Finding the right pressure for a chosen lattice parameter c in MgGeAs2 (I-42d)

Calculations with PET-OMat-S+D3(BJ), run in UPET, are used here to find the pressure that brings the lattice parameter c of MgGeAs2 (I-42d) to 10.7242 Å within 0.0200 Å. The search is confined to 0, 1.5, 3 and 4.5 GPa, as these are the only settings at which runs can be made.

The first run, at 3 GPa, gives 10.8508 Å.

The result so far is too high, and physics points the way: pressure usually shortens the lattice parameters. Moving accordingly to 4.5 GPa gives 10.7295 Å. This lands close enough to the target of 10.7242 Å, and the search stops there.